# Identifying one of the crystals of space group Pm that contain nitrogen with a specified band gap

This entry records a search among 8 crystals of space group Pm that contain nitrogen for one with a band gap of 1.2 eV, to within 0.1 eV. Candidates are calculated one after another using PW91 in ABINIT 10.8.3. Structural relaxation was carried out separately, with PBE, before the present calculations. For all candidates, the mean atomic mass is available in advance. The values are as follows.

| candidate | mean atomic mass (u) |
|---|---|
| HfSiGeSn3N8 | 53.4 |
| Sc2AlGaIn2N6 | 41.7 |
| Y3Sc4InN8 | 42.1 |
| Ga3AlN4 | 36.5 |
| GaAlN2 | 31.2 |
| Si2GeSn3N8 | 42.6 |
| Hf2GeSn3N8 | 64.1 |
| Y3Sc4GaN8 | 39.3 |

In earlier work on crystals of space group Pm that contain nitrogen, crystals with a higher mean atomic mass have mostly shown a smaller band gap. The next candidate is chosen with this in mind.

The first calculation, for Hf2GeSn3N8, yielded 0.7 eV.

As the value is too low, the search moved to a lower mean atomic mass, choosing HfSiGeSn3N8 (53.4 u). The calculation gave 1.0 eV.

A linear estimate from the last two results placed the target at a mean atomic mass of about 46.3 u. The nearest candidate left was Si2GeSn3N8 (42.6 u), which gave 1.2 eV.

This identifies the crystal in question, and no further candidates were examined.